The task is to find the biaxial strain in the (001) plane at which Si (diamond) has a density of 2.34 g/cm³, to within 0.01 g/cm³. The density is calculated with TPSS in VASP. The available settings are -1, 0, +1 and +2 %, and no other values can be run.

The first run, at 0 %, gives 2.30 g/cm³. The value so far is too low. Since stretching a crystal usually lowers its density, the next setting to try is −1 %, which gives 2.33 g/cm³. No more runs are needed, since this result is within the tolerance of the target.